Calculations in VASP with MS2 are used here. They should find the pressure at which SrTe (rock salt) reaches a density of 5.01 g/cm³, within 0.01 g/cm³. Only a limited set of settings is available. It consists of 0, 0.5, 1 and 2 GPa.

Run one is at 0 GPa. It yields 4.76 g/cm³. Our value is too low. Because pressure raises the density, the search moves toward 1 GPa. That run gives 4.89 g/cm³. A straight line through the last two runs reaches the target near 1.92 GPa. The closest available setting is 2 GPa. It gives 5.01 g/cm³. Close enough. The target of 5.01 g/cm³ is reached, and the search ends after three runs.